**Adjusting pressure to reach a target lattice parameter c for Ca2ZnCl2O2 (I4/mmm)**

I want the pressure that brings the lattice parameter c of Ca2ZnCl2O2 (I4/mmm) to 13.38 Å, within 0.05 Å, and I find it through PBEsol calculations in VASP. Runs are possible at 0, 5, 10 and 15 GPa, and at no settings outside this list.

The run at 0 GPa comes first and gives 14.40 Å. The value so far is too high. Since pressure usually shortens the lattice parameters, I moved to 10 GPa, which gave 13.60 Å.

Drawing a straight line through the last two points, I expect the target at about 12.7 GPa. The run at 15 GPa, the nearest setting, gives 13.38 Å. With that, the target is met and no further runs are needed.